# Searching crystals that contain nitrogen for a given density

The search covers 9 crystals that contain nitrogen. Goal: a density of 6.193 g/cm³, within 0.200 g/cm³. Each candidate is run separately with PBE in VASP 6.6.1.

Each candidate comes with a known mean atomic mass, as follows:

| candidate | mean atomic mass (u) |
|---|---|
| ZrAl3B3N (R3m) | 27.3 |
| HfAl5N6 (P-3m1) | 33.1 |
| Mg5ZrN2 (P-6m2) | 30.1 |
| GdN (zinc blende) | 85.6 |
| LaNb2N2 (P-3m1) | 70.5 |
| Mg5SnN2 (P4/mmm) | 33.5 |
| LaScN2 (P4/mmm) | 53.0 |
| Ga4As3N (Pm-3m) | 64.7 |
| AlB2N3 (I-4m2) | 15.1 |

The choice rests on earlier results for crystals that contain nitrogen. There, the density is mostly higher where the mean atomic mass is higher.

Starting with GdN gives 7.472 g/cm³. The last result is above the target, so the search moves to a lower mean atomic mass. LaNb2N2, with 70.5 u, gives 7.677 g/cm³. The rule of thumb fails for LaNb2N2, whose result drifted from the target. More than mean atomic mass is at work. To bring the value down, the next candidate has a lower mean atomic mass: Ga4As3N (64.7 u). It returns 6.151 g/cm³. The search ends here, after three runs. This crystal is the one sought.